Among 10 crystals of three elements, we looked for one with a volume per atom of 9.23 Å³, within 0.70 Å³. The volume per atom was calculated with SevenNet-0 in SevenNet, candidate by candidate. The mean atomic mass was already known for every candidate. It is listed below.

<table>
<tr><th>candidate</th><th>structure</th><th>mean atomic mass (u)</th></tr>
<tr><td>HfSiO4</td><td>P-6m2</td><td>45.10</td></tr>
<tr><td>Si4GeC3</td><td>Cm</td><td>27.63</td></tr>
<tr><td>HfV2N3</td><td>P-3m1</td><td>53.73</td></tr>
<tr><td>Na3Li3Bi2</td><td>P3m1</td><td>63.47</td></tr>
<tr><td>Nb2CN</td><td>Pnnm</td><td>52.96</td></tr>
<tr><td>Ga2CdTe4</td><td>I-4</td><td>108.89</td></tr>
<tr><td>HfCoSi</td><td>half-Heusler</td><td>88.50</td></tr>
<tr><td>Si2GeN4</td><td>Imma</td><td>26.40</td></tr>
<tr><td>ZnCr2Se4</td><td>spinel</td><td>69.32</td></tr>
<tr><td>Li2Mg3Au</td><td>P-3m1</td><td>47.29</td></tr>
</table>

Among crystals of three elements, a higher mean atomic mass had mostly gone with a larger volume per atom in earlier results. We used this to choose.

A first calculation on Na3Li3Bi2 gave a volume per atom of 26.16 Å³. That was too high. So a crystal with a lower mean atomic mass came next: Si2GeN4, with 26.40 u. It gave 9.04 Å³. That result lay within the tolerance. This was the crystal looked for, found after two runs.